### Selecting among crystals of space group Cm by their volume per atom

Which of 13 crystals of space group Cm has a volume per atom of 15.75 Å³, within 0.80 Å³? The volume per atom was calculated for one candidate at a time with PBEsol in GPAW.

Each candidate is listed below together with its known mean atomic mass.

| candidate | mean atomic mass (u) |
|---|---|
| ZrTi3CrN5 | 36 |
| HfSiGeN4 | 48 |
| TaWMo2As6 | 101 |
| SiGe7 | 67 |
| AlGa4As5 | 68 |
| Mg3Cd4Te6Se | 98 |
| TaNb3Bi2As2 | 128 |
| Si5Ge2 | 41 |
| In4I2BrCl | 104 |
| Si3GeC | 34 |
| Zn2BeHg3S6 | 78 |
| Ta3Al3C5 | 62 |
| Cd3HgTeS3 | 95 |

For crystals of space group Cm, earlier results indicate that the volume per atom is mostly larger where the mean atomic mass is higher. The choice of candidates follows this tendency.

A first calculation on Si5Ge2 yields 20.86 Å³.

The next candidate is Si3GeC, selected for its lower mean atomic mass of 34 u, since the previous value was too high. Its result is 16.26 Å³.

Since the value is within the tolerance, this crystal is identified as the one sought, and no further candidates need to be examined.